For W2SeS3 (Cm), we look for the pressure that brings the mean nearest-neighbour distance to 2.4192 Å, allowing a tolerance of 0.0006 Å. Each run is a PET-OMat-S+D3(BJ) calculation in UPET 0.3.1. We are restricted here to a fixed set of settings, namely 0, 1, 2, 3 and 4 GPa.

A first run at 0 GPa gives a value of 2.4273 Å. The result is too high. Physics helps with the next choice here: pressure usually brings the atoms closer together. Following this, we move to 1 GPa, which gives 2.4240 Å. If we draw a straight line through the last two results, it meets the target near 2.5 GPa. We therefore run at 2 GPa, the closest available setting, and obtain 2.4209 Å. Fitting a straight line to the last two points, we expect the target at roughly 2.5 GPa. The closest available choice, 3 GPa, yields 2.4179 Å. No available setting meets the target of 2.4192 Å. It lies between the results for the neighbouring settings 2 GPa and 3 GPa, yet both miss it by more than the tolerance. The best we can offer is 3 GPa, which gives 2.4179 Å, and a linear interpolation puts the target at roughly 2.6 GPa.